# Identification of a crystal with a given maximum zone-centre phonon frequency without LO shift among crystals of space group I4/mmm

Among 9 crystals of space group I4/mmm, we seek a crystal whose maximum zone-centre phonon frequency without LO shift equals 174 cm⁻¹ to within 20 cm⁻¹. Candidates are calculated one after the other with PET-OMAD-S, using UPET 0.3.1. The following table lists the candidates together with their bulk modulus, taken from earlier calculations.

\begin{tabular}{lr}
\hline
candidate & bulk modulus (GPa) \\
\hline
Ag3BrCl2 & 54.0 \\
Hg5Te4Se & 52.8 \\
ZrPd2Si2 & 167.4 \\
Sc2GaN3 & 204.2 \\
Ti2VCN2 & 275.0 \\
Al4Pt & 100.7 \\
ScAu2 & 128.8 \\
CaNi2P2 & 123.7 \\
Hf3Pt4 & 161.4 \\
\hline
\end{tabular}

The selection relies on a trend found earlier for crystals of space group I4/mmm: a higher bulk modulus mostly accompanies a higher maximum zone-centre phonon frequency without LO shift.

The first calculation, for ScAu2, yields a maximum zone-centre phonon frequency without LO shift of 222 cm⁻¹.

Being above the target, the result points to a crystal with a lower bulk modulus. For CaNi2P2, with 123.7 GPa, the calculation gives 373 cm⁻¹.

Contrary to expectation, the calculation for CaNi2P2 moves the result away from the target. The bulk modulus is therefore not decisive by itself. The search is continued. Since the value is too high, the search moves to a lower bulk modulus and takes Ag3BrCl2 (54.0 GPa), which yields 180 cm⁻¹.

The crystal sought has thereby been found, after three runs in total.